The aim is to identify which of 13 crystals of space group Pmn2_1 has a band gap of 4.73 eV, to within 0.20 eV. The band gap is calculated with TPSS in VASP, one candidate at a time. Structural relaxation had been carried out beforehand with PBEsol, and the resulting structures were used without further change. Values of the mean atomic mass, available beforehand for every candidate, are collected in the table below.

| candidate | mean atomic mass (u) |
|---|---|
| PtIrSi2 | 111 |
| Ba2CdHgS4 | 89 |
| GaPt2Sb | 145 |
| In2SbCl | 97 |
| Sr2Li2TeC | 55 |
| PdPtSi2 | 89 |
| HfTiO4 | 48 |
| Ba2CdHgSe4 | 113 |
| AlHO2 | 15 |
| NiPtSi2 | 77 |
| Ba2CdHgO4 | 81 |
| ScHO2 | 19 |
| Ba2CdHgTe4 | 137 |

In selecting candidates, use is made of the observation, based on earlier results for crystals of space group Pmn2_1, that a higher mean atomic mass is mostly associated with a smaller band gap. The search begins with HfTiO4, for which the calculation gives 3.56 eV. This value is too low, so a crystal with a lower mean atomic mass is considered next: ScHO2, whose mean atomic mass is 19 u. It gives 4.67 eV. With this result, the crystal sought has been found, the target of 4.73 eV having been met after two runs.